A volume per atom of 17.243 Å³, within 0.100 Å³, was sought for La2CoPdSi4 (Amm2) by varying the pressure. All runs were performed with PBEsol in VASP. Results can be obtained at 0, 4, 8 and 16 GPa, and at no other settings.

At 16 GPa, the first calculation yielded 16.333 Å³. The result up to this point was too low. This, together with the fact that pressure lowers the volume per atom, led to 4 GPa being calculated next, and 17.722 Å³ was obtained.

A linear estimate from the last two runs places the target near 8.1 GPa. The run was made at 8 GPa, the closest setting available, and gave 17.198 Å³. This lies within the tolerance, and the search was ended after three runs.